Runs with rigid-ion Morse in LAMMPS 22 Jul 2025 were used to locate the strain along [11-20] under uniaxial stress at which the transverse strain of Mg2GeO4 (P-3m1) equals 0.23 % to within 0.05 %. Only -1.6, -0.8, +0.8 and +1.6 % are available as settings for the runs.

At -1.6 %, the first calculation gives 0.54 %. So far the value is too high. The next setting follows from the fact that a crystal that is stretched in one direction usually shrinks across it, which points to -0.8 %. Its result is 0.26 %. That is within the tolerance, so the search stops here.